Which of these 12 films that contain molybdenum has a density of states near the Fermi level of 0.86 states/eV per atom, within 0.02 states/eV per atom? We calculate the density of states near the Fermi level one candidate at a time, using PBE in VASP. Earlier runs already give the mean nearest-neighbour distance for all candidates. See the table.

```
candidate       crystal structure                    film  mean nearest-neighbour distance (Å)
WMoSi2As2(100)                  –  8 Å, As at the surface                               2.6293
TaMoN2(11-20)            P6_3/mmc                   4.4 Å                               2.0881
TiMoGe2(010)                P-6m2                   9.1 Å                               2.5895
W2Mo(010)                    Fmmm                   6.8 Å                               2.6934
Nb2MoN3(10-10)                  –  8 Å, Mo at the surface                               2.1473
TiMo5(101)                 P4/mmm                   9.0 Å                               2.6229
WMoN2(11-20)                 P3m1                   8.8 Å                               1.9953
WMo2(001)                    Fmmm                   6.7 Å                               2.6812
NbWMo(010)                      –  9 Å, Mo at the surface                               2.7243
NbMoN2(11-20)            P6_3/mmc                   4.3 Å                               2.0673
MoAsP(010)                 Cmc2_1                  11.6 Å                               2.3906
WMoC(001)                  P2_1/c                   6.1 Å                               2.0798
```

Earlier results on films that contain molybdenum are used here. In that group, the density of states near the Fermi level is mostly higher where the mean nearest-neighbour distance is larger. We start with WMo2(001). Result: 0.99 states/eV per atom. Too high, so we look for a smaller mean nearest-neighbour distance. TiMoGe2(010) has 2.5895 Å. It gives 0.87 states/eV per atom. The target was 0.86 states/eV per atom. This crystal meets it, so the search stops.